## Screening crystals of space group R3 for a target band gap

To find which of 12 crystals of space group R3 reaches a band gap of 0.6 eV, to within 0.1 eV, the candidates go through optB86b-vdW calculations in VASP 6.6.1 one at a time. The atomic positions and cell shapes were taken from PBE relaxations done beforehand. The mean atomic masses of all candidates are known from the start:

```
candidate	mean atomic mass (u)
HfZn2SnO6	52
MnBiO3	62
Na2Nb2Se3O3	52
HfZn2SiO6	43
Li2HfWS6	57
Nb2Ag2Se3O3	69
HfZn2PbO6	61
HfZn2GeO6	48
LaSc2GaO6	39
AlIn3O6	47
Li2HfWSe6	85
Pd4Se5S3	76
```

Within crystals of space group R3, earlier results link a higher mean atomic mass to a smaller band gap in most cases. That link steers the choice. For HfZn2SiO6, the first candidate, the result is 3.3 eV. The result lies above the target. We move to a crystal with a higher mean atomic mass, Nb2Ag2Se3O3 (69 u), and get 0.0 eV. If the last two results are joined by a straight line, the target falls at a mean atomic mass of roughly 64 u. Of the remaining crystals, MnBiO3 (62 u) is nearest, and it yields 0.3 eV. A straight-line estimate from the last two runs calls for a mean atomic mass of around 55 u. Next comes Li2HfWS6, the nearest remaining candidate at 57 u, which gives 0.7 eV. This is the crystal the search was looking for, found after four runs.